Target: a density of 5.84 g/cm³ ± 0.10 g/cm³ for YTaS6 (Pm). Runs with PBE+D3(BJ) in VASP 6.6.1 vary the share of S replaced by Se until the target is met. Runs are possible only at 0, 33.3, 50, 83.3 and 100 %.

Starting at 100 %, the calculation returns 6.77 g/cm³. The first run uses the setting at one end of the range and gives a value that is too high. Only settings on one side remain, so 83.3 % comes next. It gives 6.51 g/cm³. By a straight line through the two latest runs, the target falls at about 40 %. The closest setting, 33.3 %, yields 5.43 g/cm³. A linear estimate places the target at about 52 %. Since 50 % is the nearest available setting, the next run uses it and gives 5.89 g/cm³. The result is close enough to the target of 5.84 g/cm³. The search stops here.